Which of 10 films that contain tin has an ionisation energy of 4.59 eV, within 0.07 eV? The candidates were calculated one at a time with PBEsol in VASP to answer this.

The following table gathers the band gap of the candidates, taken from earlier calculations.

```
candidate          crystal structure             film  band gap (eV)
Sr2TiSnO6(100)                  I4/m            8.4 Å            2.5
NaSnSb(10-10)                 P6_3mc            3.7 Å            0.5
Sc2SnO5(001)                    Cmcm           15.7 Å            3.4
Ca2ZrSnS6(010)                P2_1/c            7.0 Å            1.2
SnPb3Te2Se2(100)                C2/m           14.4 Å            0.3
Si2Sn(010)                      Imm2  6.1 Å, H-capped            1.0
GeSnTeSe(010)                     Cm            4.2 Å            0.6
MgSnO2(010)                   P2_1/m            3.6 Å            1.8
Cd2SnTeSe2(11-20)              P-3m1            4.2 Å            1.3
Sn3PbO8(010)                    Cmmm            6.8 Å            0.7
```

Earlier results for films that contain tin show that those with a larger band gap mostly have a higher ionisation energy, and this guided the choice of candidates.

The first candidate is Ca2ZrSnS6(010), whose ionisation energy comes out as 5.88 eV. Since the result lies above the target, the next candidate has a smaller band gap. It is SnPb3Te2Se2(100), at 0.3 eV, and it gives 3.98 eV. A linear estimate based on the last two results suggests a band gap of about 0.6 eV. The nearest remaining candidate is GeSnTeSe(010), at 0.6 eV, with a result of 4.55 eV. This is the crystal the search was looking for, so no further candidates were examined.